Finding the biaxial strain in the (001) plane that gives ZrHfCr2N4 (Cmmm) a chosen maximum atomic spin moment

The question here is at which biaxial strain in the (001) plane the maximum atomic spin moment of ZrHfCr2N4 (Cmmm) reaches 2.805 μB, within 0.020 μB. We answer it with calculations using SCAN in VASP 6.6.1. The crystal structures were relaxed beforehand with a different method, PBE. Calculations are available only at the following settings: -4.5, -3, -1.5 and 0 %.

A first calculation at 0 % yields 2.919 μB. With the first run at the edge of the range and its value too high, there is just one direction left. We continue with -3 % and obtain 2.688 μB. Drawing a straight line through the last two results, we expect the target at about -1.5 %. The run at -1.5 %, the nearest setting we can use, gives 2.797 μB. The result lies within the tolerance, and no further runs are needed.